To find the pressure at which Zn3CdO4 (Cm) has a volume per atom of 13.009 Å³ (within 0.060 Å³), I ran a series of MACE-MPA-0 calculations in MACE. Calculations can only be run at the following settings: 0, 4, 8 and 12 GPa.

At 12 GPa, the calculation gives 12.348 Å³.

At this point the result is too low. It is known that pressure lowers the volume per atom, so the search moves to 4 GPa. This gives 13.026 Å³. This lies within the tolerance, so the search ends here.